# Finding the pressure that gives AlCuO2 (P6_3/mmc) the density I want

Which pressure brings the density of AlCuO2 (P6_3/mmc) to 5.46 g/cm³, within 0.02 g/cm³, can be answered with PBE+D3 calculations in Quantum ESPRESSO, and that is what was done here. The calculations can only be done at 0, 5, 10 and 15 GPa, not at values in between.

A first calculation at 0 GPa comes out at 5.06 g/cm³. The value so far is too low, and since pressure raises the density, the next setting to try is 10 GPa, which gives 5.34 g/cm³. Following a linear estimate based on the last two runs, the target lies near 14.3 GPa. The nearest available choice, 15 GPa, gives 5.46 g/cm³. That meets the target within the tolerance, so we can stop here.